# Determination of the strain along [111] under uniaxial stress at which AlB3N4 (P-43m) attains a specified band gap

For AlB3N4 (P-43m), the strain along [111] under uniaxial stress is to be found at which the band gap equals 3.55 eV within 0.01 eV. Runs are made with PBE in Quantum ESPRESSO. Only the settings 0, +1.5, +3 and +4.5 % can be used for runs.

At +3 %, a value of 3.49 eV is obtained. This is too low. Since one run does not show which direction to take, a second run is made at +1.5 %, giving 3.55 eV. The tolerance is met, and no further runs are needed. In all, two runs were made.